### GaIn2Sb3 (Cc): dependence of the lattice parameter b on share of In replaced by Al

The aim is to find the share of In replaced by Al at which the lattice parameter b of GaIn2Sb3 (Cc) equals 7.539 Å to within 0.010 Å. Calculations were performed with PET-OMAD-S in UPET. Within this data set, the setting takes the values 0, 25, 50, 75 and 100 % only.

The first run, at 0 %, gives 7.790 Å.

A value that is too high at the very end of the range leaves only the settings on one side to be tried, and the search accordingly moved to 25 %, where the result was 7.716 Å.

The last two results, connected by a straight line, meet the target at about 85 %. At 75 %, the closest available setting, the result is 7.567 Å.

The value approached the target but did not reach it. The next run, at 100 %, yields 7.498 Å.

Between the adjacent settings 75 % and 100 % the result passes the target of 7.539 Å, but at neither setting is it within the tolerance. The best available setting is 75 % (7.567 Å). Interpolating linearly gives approximately 85 %.

The following table lists all runs in chronological order.

```
share replaced (%)  b (Å)
0                   7.790
25                  7.716
75                  7.567
100                 7.498
```